Calculations with r2SCAN, run in VASP, were used to find the share of Au replaced by Cu that brings the mean nearest-neighbour distance of ScAu (CsCl type) to 2.8107 Å, allowing a deviation of 0.0060 Å. Calculations for this entry are available only at 0, 25, 50, 75 and 100 %.

A first calculation at 25 % returns 2.9060 Å. The value is too high so far, and with a single data point the direction is not yet known. The second run, at 50 %, comes out at 2.8770 Å. The direction is right but the distance too short. At 100 %, further along, the value comes out at 2.8073 Å. With this the result falls inside the tolerance, so no further runs are needed.